Searching crystals that contain sulfur for a target effective hole mass

Using GLLB-SC in GPAW, we calculate the effective hole mass of 10 crystals that contain sulfur one by one until we find a value within 0.009 mₑ of 0.492 mₑ. Before these calculations, all structures had been relaxed with PBEsol.

The band gaps of the candidates, known from earlier calculations, are as follows:

| candidate | band gap (eV) |
|---|---|
| Zn3CdSeS3 (Pm) | 2.891 |
| Be3CdSe3S (R3m) | 4.186 |
| Na3SbS3 (R3c) | 4.206 |
| ZnS (zinc blende) | 3.745 |
| ZnSnSeS (R3m) | 1.183 |
| BeHgS2 (R3m) | 1.917 |
| MgS (rock salt) | 5.395 |
| ZnHgSnSe2S2 (C2) | 1.836 |
| Zn2CdS3 (P3m1) | 2.853 |
| MgZn5Te3S3 (P3m1) | 1.115 |

Earlier results for crystals that contain sulfur show that those with a larger band gap mostly have a larger effective hole mass. We use this to guide the choice of the next candidate.

1. First up is Na3SbS3, with a calculated effective hole mass of 1.242 mₑ.
2. Since the value is too high, the next choice is MgZn5Te3S3, whose band gap of 1.115 eV is smaller. It yields 0.306 mₑ.
3. According to a straight line through the two most recent results, the target corresponds to a band gap of about 1.729 eV. The candidate closest to this value is ZnHgSnSe2S2, with 1.836 eV, and it produces 0.352 mₑ.
4. The last two results, joined by a straight line, indicate a band gap of about 4.030 eV. The next candidate is therefore Be3CdSe3S, whose band gap of 4.186 eV is closest, and the calculation gives 0.497 mₑ.

Target met: Be3CdSe3S gives 0.497 mₑ.